Among 9 crystals of three elements, we want one whose effective hole mass is 0.459 mₑ, within 0.040 mₑ. The effective hole mass comes from MS2 calculations in GPAW, one crystal at a time.

We already know the band gap of every candidate from earlier calculations:

```
candidate         structure  band gap (eV)
ScAlN2                P-4m2            2.4
NbCu3Se4              P-43m            1.5
TaAlPt         half-Heusler            0.6
BeGeAs2               I-42d            1.0
Li3BrCl2              P-6m2            5.5
TaInPt         half-Heusler            1.1
ScInN2                P-4m2            1.3
Al3As2P               I-4m2            1.8
PbZrO3     cubic perovskite            2.4
```

Earlier results for crystals of three elements show a pattern. Those with a larger band gap mostly have a larger effective hole mass. This guides our choice.

1. We start with Al3As2P. Its effective hole mass comes out as 0.339 mₑ.
2. Too low. We move to a larger band gap and choose PbZrO3, whose band gap is 2.4 eV. The result is 0.453 mₑ.

This is the crystal we were looking for.